The question is this. At which biaxial strain in the (100) plane does the maximum zone-centre phonon frequency without LO shift of MoB (Cmcm) reach 706 cm⁻¹, within 4 cm⁻¹? Calculations with HSEsol in the unnamed code will answer it. Runs are possible at 0, +1.2, +2.4 and +3.6 %, and at no other setting.

At +2.4 %, the starting point, the value is 654 cm⁻¹. The value is too low, but one run gives no direction. A further run at +3.6 % is needed. It yields 628 cm⁻¹. A straight line through the two latest results suggests about 0.0 %. Since 0 % is the nearest setting, we run there. It gives 709 cm⁻¹. The result is close enough to 706 cm⁻¹. The search is complete after three runs.